Target volume per atom for Cu2SnS3 (Cc): a scan over biaxial strain in the (001) plane

The target is a volume per atom of 19.35 Å³ for Cu2SnS3 (Cc), with a tolerance of 0.05 Å³. The setting varied is the biaxial strain in the (001) plane. Each run uses PBEsol in VASP. Calculations could be carried out at -2, -1, 0, +1 and +2 % and at no other settings.

At 0 %, the calculation yields 19.56 Å³. The result so far is too high. It is known that stretching a crystal usually gives it more volume. The next run therefore uses -2 %. It gives 19.10 Å³. By a linear estimate, the target lies at roughly -0.9 %. The run is made at -1 %, the nearest available setting. It returns 19.33 Å³. The result is within the tolerance. No further runs are needed.

The table below lists all runs described above, in the order in which they were made.

| strain (%) | volume per atom (Å³) |
|---|---|
| 0 | 19.56 |
| -2 | 19.10 |
| -1 | 19.33 |